### Search over biaxial strain in the (001) plane for a set density in Si3Sn7 (Imm2)

The aim is to find the biaxial strain in the (001) plane at which the density of Si3Sn7 (Imm2) reaches 6.42 g/cm³, to within 0.01 g/cm³. Calculations with PET-OMAD-S in UPET are used for this. Runs can be performed only at -2, -1, 0, +1 and +2 %.

A first run at 0 % yields 6.36 g/cm³. -2 % is chosen next because the value is too low and stretching a crystal usually lowers its density. It gives 6.46 g/cm³. Drawing a straight line through the last two results gives about -1.2 %, so the next run is at -1 %, the nearest setting. It gives 6.42 g/cm³. The result is close enough to the target, and no further runs are needed.